We ask at which thickness of a film with (110) faces the density of states near the Fermi level of MoSiGe (I4mm) reaches 0.722 states/eV per atom, within 0.010 states/eV per atom, and answer with PBEsol calculations in GPAW. Here the calculation accepts only a few settings, namely 4.6, 6.9, 9.2 and 11.5 Å.

At 4.6 Å, our first run yields 0.746 states/eV per atom. Our first choice is the setting at one end of the range, and the result is too high. Only one side is left to search. We continue with 9.2 Å, which gives 0.549 states/eV per atom. The results at 4.6 Å and 9.2 Å enclose the target. A run at 6.9 Å, between them, gives 0.715 states/eV per atom. That value lies close enough to the target, 0.722 states/eV per atom, and we stop after three runs.